# ZrN (NiAs type): solving for the strain along [0001] under uniaxial stress that yields a given uniaxial stress

We want to find the strain along [0001] under uniaxial stress at which ZrN (NiAs type) has a uniaxial stress of 2.489 GPa, give or take 0.500 GPa. The runs use PBEsol in VASP. Calculations are possible at -1, -0.5, +0.5 and +1 %, and at no other settings.

The first run, at -0.5 %, gives -2.521 GPa. So far the value is too low, and more stretching needs more tensile stress. That points to +0.5 % as the next setting, and it gives 2.456 GPa. This is within the tolerance of the target, so the search stops here.